The task is to pick, from 12 crystals that contain gallium, a crystal whose shear modulus is 12.50 GPa, give or take 3.00 GPa. Each candidate is calculated in turn with MACE-MPA-0, using MACE.

The following table gives one value per candidate: its mean nearest-neighbour distance, as found in earlier calculations.

| candidate | mean nearest-neighbour distance (Å) |
|---|---|
| GaAs (wurtzite) | 2.486 |
| ScAl2GaS6 (R3) | 2.414 |
| YAl2Ga5O12 (R3) | 1.943 |
| GaIn3Sb2As2 (P3m1) | 2.684 |
| Ga5AsP3N (R3m) | 2.267 |
| Hf6GaPb (Pm-3) | 2.815 |
| MgGa3 (Cu3Au type) | 2.979 |
| GaB3P4 (P-43m) | 2.038 |
| YSc4GaN6 (P2/c) | 2.222 |
| ScGa5N6 (Cm) | 1.966 |
| AlGa2As2N (Imm2) | 2.149 |
| ScAlGa6In4N12 (Cm) | 1.988 |

When we choose among the candidates, a pattern from earlier results helps. In crystals that contain gallium, those with a larger mean nearest-neighbour distance mostly have a lower shear modulus.

First we take ScAl2GaS6, for which the shear modulus is 35.55 GPa. The result is above the target. Moving to a larger mean nearest-neighbour distance leads to GaIn3Sb2As2, whose mean nearest-neighbour distance is 2.684 Å. The calculation gives 19.88 GPa. The last two results define a straight line, and that line meets the target at a mean nearest-neighbour distance of about 2.811 Å. Of the remaining candidates, Hf6GaPb, with 2.815 Å, is the best match. It gives 46.13 GPa. Here the rule of thumb fails: Hf6GaPb takes us away from the target. The mean nearest-neighbour distance is a useful guide, but not the only thing that counts. We go on to the next step. Since the value exceeds the target, the next candidate should have a larger mean nearest-neighbour distance. The calculation for MgGa3, whose mean nearest-neighbour distance is 2.979 Å, gives 10.75 GPa. This matches the target of 12.50 GPa, so this crystal is the one we were looking for. The search took four runs.